Finding the biaxial strain in the (10-10) plane that gives HfTiVN3 (P3m1) a target volume per atom

The aim is to find the biaxial strain in the (10-10) plane at which HfTiVN3 (P3m1) has a volume per atom of 10.023 Å³ (tolerance 0.020 Å³). Calculations were run with PET-OMat-S in UPET. The available settings are limited to -1.6, -0.8, 0, +0.8 and +1.6 %.

Run 1 is at 0 % and gives 10.123 Å³.

The value so far is too high. Since stretching a crystal usually gives it more volume, the next run used −1.6 %, which gave 9.931 Å³.

A straight line through the last two runs reaches the target at about −0.83 %. The nearest available setting is −0.8 %, which gives 10.028 Å³.

This is within the tolerance of the target, so the search ends here.